Target: a band gap of 0.568 eV for Cs2AgSbBr6 (Fm-3m), within 0.020 eV, reached by adjusting the biaxial strain in the (001) plane. Method: AM05, in VASP. Before these calculations, the crystal structures had been relaxed with r2SCAN. We can perform runs at -3, -2, -1 and 0 %, but at no other settings.

We begin at 0 %, which yields 0.759 eV. The value obtained at the extreme setting used first is too high. This leaves only the settings on one side to be examined, beginning with −1 %, for which the calculation gives 0.688 eV. The last two runs, joined by a straight line, point to roughly −2.7 %. The closest setting that can be used is −3 %, and it yields 0.536 eV. The target is enclosed by the runs at −3 % and −1 %. A run at −2 %, inside that range, gives 0.613 eV. Settings −3 % and −2 % are adjacent, and their results enclose the target of 0.568 eV. Both miss it by more than the tolerance. The best available choice is −3 %, which gives 0.536 eV. A straight line between the two points crosses the target near −2.6 %.